## Searching crystals of space group Pmmm for a crystal with a wanted density

Among 11 crystals of space group Pmmm, we look for a density of 10.618 g/cm³, allowing 0.500 g/cm³. Candidates are calculated one after another with PET-OMat-S in UPET 0.3.1. For all candidates, the mean atomic mass is known in advance:

| candidate | mean atomic mass (u) |
|---|---|
| Fe2Ni2Pt3Ir | 125.82 |
| HgPt10Si2Pb | 172.48 |
| RbLaSi4 | 56.12 |
| ErZrC4 | 51.09 |
| Fe4Co2AgAu | 80.76 |
| TiZnNi2 | 57.66 |
| AgSbS2 | 73.44 |
| MgAl3B8 | 15.98 |
| HfTaSi2 | 103.90 |
| Li5MoAsPN | 27.84 |
| LiSbS2 | 48.21 |

Among crystals of space group Pmmm, a higher mean atomic mass has mostly gone with a higher density in earlier results. We use this to pick candidates.

1. AgSbS2 comes first, and its density is 4.838 g/cm³.
2. Since the value falls short, we try Fe2Ni2Pt3Ir, whose mean atomic mass is higher at 125.82 u. It gives 15.438 g/cm³.
3. Fitting a straight line to the last two results gives a mean atomic mass near 102.00 u. Running HfTaSi2, at 103.90 u, yields 10.350 g/cm³.

That matches the target of 10.618 g/cm³, so this is the crystal sought.